# Picking a crystal by its mean nearest-neighbour distance from crystals of space group C2/m

We search 10 crystals of space group C2/m for one with a mean nearest-neighbour distance of 2.484 Å, allowing 0.030 Å either way. Each candidate is calculated on its own, with LDA in VASP. Here is the mean atomic mass of each candidate, which is already known:

```
candidate   mean atomic mass (u)
Ge3Sn                         84
MgHgPd2O4                     63
LiAsI4                        98
Co3PdPt2O6                    64
NbMo7                         96
LaScO3                        46
Sc3Ga2N5                      34
NbAl6Mo                       44
Y2Si2O7                       31
NiIrSi4                       61
```

Earlier results for crystals of space group C2/m show that those with a higher mean atomic mass mostly have a larger mean nearest-neighbour distance. We use this to guide our choice.

The first candidate is LiAsI4, which gives 2.845 Å. Since the result is too high, the next candidate should have a lower mean atomic mass. We take Ge3Sn (84 u) and get 2.495 Å. With 2.495 Å for Ge3Sn, we have reached the target of 2.484 Å, after two runs.